# Al4BSb5 (Imm2): finding the share of Sb replaced by As that gives a chosen formation energy

We seek the share of Sb replaced by As at which the formation energy of Al4BSb5 (Imm2) comes to −0.19 eV/atom, within 0.02 eV/atom. Each run is a calculation with SevenNet-0 in SevenNet 0.13.0. The available runs are limited to 0, 40, 60, 80 and 100 %.

The search starts at 80 %, where the value is −0.26 eV/atom. The value falls short of the target. To learn the direction, we try 40 %, which gives −0.12 eV/atom. A linear estimate from the last two runs puts the target near 60 %. We run at 60 %, the closest available setting, and obtain −0.18 eV/atom. With this result the target is met within the tolerance. In total the search took three runs.